**Finding a target band gap among crystals that contain selenium**

The goal is to find, among 9 crystals that contain selenium, one with a band gap of 3.3 eV ± 0.1 eV. Each candidate is calculated with HSE06@PBE in GPAW. The geometries used here were relaxed with PBEsol in a separate step.

Known values of the mean atomic mass for the candidates:

| candidate | structure | mean atomic mass (u) |
|---|---|---|
| Sr4Se3O | Pm-3m | 75 |
| Cd3HgSe4 | P-43m | 107 |
| ZrHfSe4 | I4_1/a | 98 |
| Rb2CdSe2O6 | R-3m | 49 |
| Zn3CdSe2S2 | Pm | 66 |
| Zn3Se2S | P3m1 | 64 |
| Zn2TeSe | Pmc2_1 | 84 |
| ZnSe | P4_2/mnm | 72 |
| In2Se3 | Cc | 93 |

The choice of candidate follows a trend seen in earlier results for crystals that contain selenium: a higher mean atomic mass mostly comes with a smaller band gap.

For Cd3HgSe4, the first candidate, the calculated band gap is 1.0 eV. The value falls short. Sr4Se3O, with a lower mean atomic mass of 75 u, is tried next and gives 3.3 eV. This is the crystal the search was looking for.